At what biaxial strain in its plane does the band gap of GaInSe2 (single layer) reach 1.76 eV, within 0.04 eV? Calculations with HSE06 in VASP answer this. The geometries come from an earlier relaxation with PBEsol. Only 0, +1, +2 and +4 % are open to calculation.

Start at +1 %. This gives 2.38 eV. That is too high. One run does not show which way to go, so we try 0 %. This gives 2.60 eV.

A linear estimate from the last two points gives about +3.8 %. We run the closest available setting, +4 %, and get 1.78 eV. That is within the tolerance, so no further run is needed. Total: three runs.